Goal: an elastic constant C11 of 251.5 GPa, within 8.0 GPa, among 13 crystals of space group I-4m2. The elastic constant C11 comes from MACE-MPA-0 calculations in MACE 0.3.16, one candidate at a time.

Earlier calculations already give the volume per atom for every candidate. These values are collected in the following table.

| candidate | volume per atom (Å³) |
|---|---|
| YTaSi2O8 | 11.420 |
| YNbSi2O8 | 11.536 |
| HfSiGeSnO8 | 11.421 |
| BaFeCoAs2 | 19.770 |
| In5Sb2As3 | 32.196 |
| ZrGeO4 | 12.968 |
| ZrNiPtSi2 | 14.822 |
| ErFeNiSi2 | 14.813 |
| TaAl2Co | 14.539 |
| HfSi4Ge2C3 | 15.117 |
| LaTaSi2O8 | 12.101 |
| ScTaSi2O8 | 10.755 |
| ScBS3 | 17.643 |

For crystals of space group I-4m2, those whose volume per atom is larger have mostly had an elastic constant C11 that is lower, according to earlier results. That guides which candidate comes next.

The calculation for LaTaSi2O8, the first candidate, gives 314.2 GPa. Above target. The next choice is HfSi4Ge2C3, with a larger volume per atom of 15.117 Å³, giving 162.2 GPa. A linear estimate from the last two results gives a volume per atom of about 13.345 Å³. The closest remaining candidate is ZrGeO4 (12.968 Å³). Its result is 256.5 GPa. So this is the crystal that fits the target of 251.5 GPa. The search ends after three runs.